At what biaxial strain in the (0001) plane does the minimum direct gap of AlIn6As2P5 (R3m) reach 1.241 eV, to within 0.020 eV? We answer this with LAK calculations in VASP 6.6.1. We take the structures as relaxed with PBEsol, a separate method from the one behind the tabulated values. Since calculations could be done at -1.5, 0, +1.5 and +3 % only, the question must be answered among these values.

Starting at 0 %, we find 1.358 eV. We are above the target, but one result is not enough to fix the direction. A run at -1.5 % gives 1.359 eV.

The step was in the wrong direction. Turning back, we try +1.5 %, which gives 1.298 eV. Drawing a straight line through the last two results, we expect the target near +4.3 %. We therefore run at +3 %, the closest available setting, and obtain 1.204 eV. The target of 1.241 eV lies between the results for +1.5 % and +3 %, which are neighbouring settings, but neither result is within the tolerance. The closer of the two is +3 %, at 1.204 eV. A straight line between them would reach the target at about +2.4 %.